Which of 13 films that contain aluminium has an ionisation energy of 6.580 eV, within 0.090 eV? To answer this, the ionisation energy is calculated candidate by candidate at the HSEsol level using VASP. The geometries used here were obtained from earlier relaxations with PBE. Earlier calculations provide the band gap for every candidate, as summarised in the following table.

| candidate | crystal structure | film | band gap (eV) |
|---|---|---|---|
| GaAlAs2(11-20) | R3m | 8.1 Å | 1.720 |
| AlCuS2(110) | I-42d | 7.6 Å | 2.922 |
| Al4SbAs2P(11-20) | R3m | 10.2 Å | 1.073 |
| AlAs(110) | zinc blende | 4.1 Å | 2.626 |
| Al5AsP4(11-20) | R3m | 7.9 Å | 1.993 |
| Al5SbAs3P(010) | Imm2 | 8.2 Å | 1.433 |
| Al2AsP(11-20) | P3m1 | 11.9 Å | 2.273 |
| MgAlGaO4(11-20) | R3m | 6.3 Å | 4.048 |
| Sc2AlN3(10-10) | P-3m1 | 13.4 Å | 1.804 |
| AlP(110) | zinc blende | 5.8 Å | 1.058 |
| YAlO3(11-20) | R-3c | 10.6 Å | 5.498 |
| AlN(10-10) | wurtzite | 13.6 Å | 3.866 |
| Al2O3(100) | C2/m | 17.4 Å | 5.950 |

In the case of films that contain aluminium, earlier work shows that a larger band gap is largely associated with a higher ionisation energy, and the search is steered accordingly.

1. The search starts with YAlO3(11-20), yielding 7.646 eV.
2. As this exceeds the target, a crystal with a smaller band gap is chosen next: AlN(10-10), with 3.866 eV, which gives 6.564 eV.

As this matches the target within the tolerance, the crystal sought has been found and the search terminates.